Picking a crystal from crystals of space group Pm by its effective hole mass

Which of these 9 crystals of space group Pm has an effective hole mass of 0.581 mₑ, within 0.080 mₑ? I calculated the effective hole mass with LDA in GPAW, one candidate at a time. From earlier calculations I have the band gap for every candidate:

| candidate | band gap (eV) |
|---|---|
| Al3InP4 | 1.423 |
| Al3InN4 | 2.281 |
| TaSbO5 | 1.448 |
| Al3InAs4 | 1.168 |
| Si2GeN4 | 3.780 |
| WMoS4 | 0.769 |
| Cd8Se7S | 0.476 |
| Hf2GeSnO8 | 2.809 |
| Ta3VO10 | 1.080 |

I chose the next candidate using a trend from earlier results for crystals of space group Pm: where the band gap is larger, the effective hole mass is mostly larger as well. The first candidate is Al3InAs4, and its effective hole mass comes out as 0.220 mₑ. To bring the value up I chose TaSbO5, with a larger band gap (1.448 eV). It gives 1.916 mₑ. Since the result is above the target, I picked Al3InP4, with a smaller band gap of 1.423 eV. Its result is 0.371 mₑ. After three runs, the search ends without a match. Going by the results so far and the rule I used to pick candidates, the crystal I am after should have a band gap between 1.423 eV and 1.448 eV, but none of the untried candidates falls in that range. The closest I got was Al3InP4, at 0.371 mₑ.